### Which of the films with (110) faces that contain oxygen has the wanted electron affinity

Among 9 films with (110) faces that contain oxygen, I searched for an electron affinity of 2.520 eV within 0.100 eV, running LDA in VASP 6.6.1 for one candidate at a time. Structures were not relaxed at this level but taken from a PBE relaxation. Known band gaps from earlier calculations, per candidate:

```json
[
  {"candidate": "InHO2(110)", "crystal structure": "Pmn2_1", "film": "13.6 Å", "band gap (eV)": 1.3},
  {"candidate": "Y2Si2O7(110)", "crystal structure": "C2/m", "film": "16.3 Å", "band gap (eV)": 4.1},
  {"candidate": "HfSiO4(110)", "crystal structure": "F-43m", "film": "11.7 Å", "band gap (eV)": 0.8},
  {"candidate": "SiGeO4(110)", "crystal structure": "C222_1", "film": "10.2 Å", "band gap (eV)": 3.7},
  {"candidate": "SnSiO4(110)", "crystal structure": "C222_1", "film": "15.8 Å", "band gap (eV)": 2.4},
  {"candidate": "HfO2(110)", "crystal structure": "I4_1/amd", "film": "7.1 Å", "band gap (eV)": 3.2},
  {"candidate": "GeO2(110)", "crystal structure": "rutile", "film": "12.7 Å", "band gap (eV)": 1.3},
  {"candidate": "SiO2(110)", "crystal structure": "C222_1", "film": "8.8 Å", "band gap (eV)": 2.6},
  {"candidate": "CdPdO2(110)", "crystal structure": "Pmna", "film": "3.5 Å", "band gap (eV)": 0.6}
]
```

Among films with (110) faces that contain oxygen, a larger band gap has mostly gone with a smaller electron affinity in earlier results, so the search uses that.

Starting with HfSiO4(110), the electron affinity comes out as 5.053 eV. That is above target. Next is HfO2(110), with a larger band gap of 3.2 eV. Result: 3.048 eV. From a straight-line estimate the target should lie at a band gap of about 3.8 eV. Next is SiGeO4(110) (3.7 eV), giving 4.993 eV. The rule of thumb fails for SiGeO4(110): its result is further from the target, so band gap is not all that counts. Since the value is too high, a larger band gap is needed. Y2Si2O7(110), with 4.1 eV, gives 2.566 eV. That is close enough to 2.520 eV to be within the tolerance, so this crystal is the one sought.